## Determination of the share of In replaced by Al that gives In3AsP2 (Cm) a specified Young's modulus

At which share of In replaced by Al does the Young's modulus of In3AsP2 (Cm) come to 100.5 GPa, within 2.0 GPa? Calculations with MACE-MPA-0, performed in MACE 0.3.16, are used to answer this. Calculations are available only at the following settings: 0, 33.3, 66.7, 83.3 and 100 %.

The first run, at 33.3 %, gives 79.4 GPa. Since the result falls short of the target and the direction is not yet known, a further run is made at 0 %, giving 67.7 GPa. From a straight line through the previous two points, the target should be reached at roughly 93 %. The next run, at 100 %, gives 107.9 GPa. Drawing a straight line through the two most recent results gives an estimate of about 82 %. At 83.3 %, the nearest setting available, the value is 101.0 GPa. The result agrees with the target of 100.5 GPa within the tolerance, so no further runs are needed.